Finding the biaxial strain in the (001) plane that gives GdScO3 (Pnma) the density we want

I searched for the biaxial strain in the (001) plane at which the density of GdScO3 (Pnma) is 6.509 g/cm³, give or take 0.010 g/cm³, using MACE-MPA-0+D3(BJ) in MACE. Keep in mind that the calculations can only be done at 0, +1, +2 and +3 %.

At 0 %, the first result was 6.664 g/cm³. With the current value too high, and given that stretching a crystal usually lowers its density, the sensible next step was +2 %. It produced 6.514 g/cm³. Since that falls inside the tolerance, no further runs were needed. In total it took two runs.